The biaxial strain in the (001) plane at which Li3SbO4 (I4/mmm) reaches a target birefringence

Runs with r2SCAN in the unnamed code are used to find the biaxial strain in the (001) plane at which Li3SbO4 (I4/mmm) has a birefringence of -0.0668, to within 0.0020. All crystal structures were relaxed beforehand with PBEsol. Calculations are available only at the following settings: 0, +0.8, +1.6 and +2.4 %.

The search begins at +0.8 %, which gives -0.0386. This is too high, and one run does not show which way to move, so a second run is made at 0 %. It gives -0.0284.

A linear estimate from the last two runs puts the target at about +3.01 %. The closest setting available is +2.4 %, and it gives -0.0661. That is close enough to -0.0668, and no further runs are made. In total three runs were needed.